Objective: one of 11 crystals of space group Imm2 that contain nitrogen with an effective electron mass of 0.388 mₑ, to within 0.040 mₑ. Method: PBEsol in VASP, one candidate per run. The band gap of the candidates, known from previous calculations, is listed below.

| candidate | band gap (eV) |
|---|---|
| B3P2N | 0.554 |
| BaSi6N8 | 3.180 |
| SrSn6N8 | 1.524 |
| As3N5 | 1.045 |
| Si3Sn3N8 | 1.475 |
| SrGe6N8 | 2.889 |
| Ge3Sn3N8 | 0.501 |
| Sc2AlN3 | 2.291 |
| SrSi6N8 | 3.117 |
| YAlInN3 | 1.367 |
| YSc2In3N6 | 0.485 |

For crystals of space group Imm2 that contain nitrogen, a larger effective electron mass is mostly found together with a larger band gap, according to earlier results. Candidates are chosen accordingly.

The first calculation, for SrSi6N8, yields 1.585 mₑ. This is above the target, so the next candidate has a smaller band gap: YSc2In3N6, with a band gap of 0.485 eV. It gives 0.255 mₑ. Linear estimate: band gap of about 0.748 eV. Among the remaining candidates, B3P2N (0.554 eV) is nearest and yields 0.381 mₑ. The crystal therefore matches the target of 0.388 mₑ within tolerance, after three runs.